## Setting the mean nearest-neighbour distance of MgTe (wurtzite) by varying the pressure

Calculations with rSCAN in VASP are used to find the pressure at which MgTe (wurtzite) has a mean nearest-neighbour distance of 2.7322 Å, to within 0.0040 Å. No settings other than 0, 1, 2, 3 and 4 GPa were considered in the runs.

Starting at 0 GPa, a value of 2.7978 Å is obtained. The result is too high, and pressure usually brings the atoms closer together. The next setting is therefore 1 GPa, for which 2.7741 Å is obtained. A linear estimate from the last two runs places the target at about 2.8 GPa, so the nearest available setting, 3 GPa, is used. It gives 2.7336 Å. This result lies within the tolerance, so no further runs are made.